# Which of the films with (010) faces that contain phosphorus reaches a target electron affinity

Which of 13 films with (010) faces that contain phosphorus has an electron affinity of 4.112 eV, within 0.060 eV? We calculate the electron affinity candidate by candidate with r2SCAN in VASP 6.6.1. We take the crystal structures as relaxed with PBE and do not relax them again.

Before the search starts, we list the band gap of each candidate from earlier calculations.

<table>
<tr><th>candidate</th><th>crystal structure</th><th>film</th><th>band gap (eV)</th></tr>
<tr><td>Al6SbAs4P(010)</td><td>Cm</td><td>18.4 Å</td><td>1.1</td></tr>
<tr><td>Al3AsP2(010)</td><td>Imm2</td><td>5.9 Å</td><td>0.5</td></tr>
<tr><td>AlIn2AsP2(010)</td><td>Imm2</td><td>12.4 Å</td><td>1.6</td></tr>
<tr><td>Al4InAs2P3(010)</td><td>Cm</td><td>8.0 Å</td><td>1.6</td></tr>
<tr><td>AlGa2InP4(010)</td><td>Cm</td><td>9.9 Å</td><td>1.8</td></tr>
<tr><td>Al5SbAs3P(010)</td><td>Imm2</td><td>4.1 Å</td><td>1.7</td></tr>
<tr><td>Ga3In2P5(010)</td><td>Cm</td><td>6.0 Å</td><td>0.8</td></tr>
<tr><td>AlIn2As2P(010)</td><td>Cm</td><td>4.2 Å</td><td>2.1</td></tr>
<tr><td>AlGaInP3(010)</td><td>Imm2</td><td>8.0 Å</td><td>1.5</td></tr>
<tr><td>TaPO(010)</td><td>P2_1/c</td><td>5.7 Å</td><td>0.2</td></tr>
<tr><td>TaNbAsP(010)</td><td>Imm2</td><td>3.4 Å</td><td>0.2</td></tr>
<tr><td>RuP4(010)</td><td>P-1</td><td>13.2 Å</td><td>0.3</td></tr>
<tr><td>Al2GaP3(010)</td><td>Imm2</td><td>17.5 Å</td><td>1.5</td></tr>
</table>

Among films with (010) faces that contain phosphorus, a larger band gap has mostly gone together with a smaller electron affinity in earlier results, and the search makes use of this. The search opens with AlIn2AsP2(010). Its electron affinity is 3.845 eV. Too low. Next comes Al6SbAs4P(010), with a smaller band gap of 1.1 eV. We obtain 4.324 eV. Too high. Next comes AlGaInP3(010), with a larger band gap of 1.5 eV. We obtain 4.083 eV. With its value inside the tolerance around the target of 4.112 eV, this crystal completes the search after three runs.